The search seeks, among 13 crystals that contain selenium, one with a transverse speed of sound of 1.314 km/s to within 0.040 km/s, calculating each candidate in turn with MACE-MPA-0 in MACE. The mean atomic mass of each candidate is already known:

```
candidate	mean atomic mass (u)
HfTiSe4 (Pc)	90.37
MgSnSe2 (P4/mmm)	75.24
Zn4Cd2TeSe2S3 (Cm)	72.34
Na2LiGa3Se3S3 (P31m)	49.60
Cu2GePbSe2S2 (C2)	78.62
TiTaTe2Se2 (Pm)	106.99
Mg2ZnCdSeS3 (Amm2)	50.19
WSeO6 (Fm-3m)	44.85
Zn2TeSe (P-6m2)	84.33
Mg2Mn3AlSe8 (R-3m)	62.30
PbSe (rock salt)	143.09
Hg6TeSe4S (P3m1)	139.92
YPbPSe (P4/mmm)	101.51
```

The choice is guided by earlier results for crystals that contain selenium, in which the transverse speed of sound is mostly lower where the mean atomic mass is higher. The first candidate, Mg2ZnCdSeS3, gives a transverse speed of sound of 2.378 km/s. To lower the result, Zn2TeSe, with a higher mean atomic mass of 84.33 u, is calculated next: 1.153 km/s. The last two results, joined by a straight line, point to a mean atomic mass near 79.84 u. Among those left, Cu2GePbSe2S2 at 78.62 u is closest, and it gives 1.312 km/s. It is thus the crystal sought, found after three runs.